I searched for the biaxial strain in the (001) plane that gave TiMo2SnS8 (C2/m) a volume per atom of 21.323 Å³ within 0.040 Å³, calculating each setting with PET-OMat-S in UPET. Only the settings -0.8, 0, +0.8 and +1.6 % were available for runs, so I could not check anything in between.

The first run, at −0.8 %, gave 20.834 Å³.

Since stretching a crystal usually gives it more volume and the current value was too low, the next run went to 0 %. That run gave 21.076 Å³.

A straight line through the last two runs reached the target at about +0.82 %. The nearest available setting was +0.8 %, which gave 21.313 Å³.

That matched the target of 21.323 Å³ within the tolerance, so I stopped.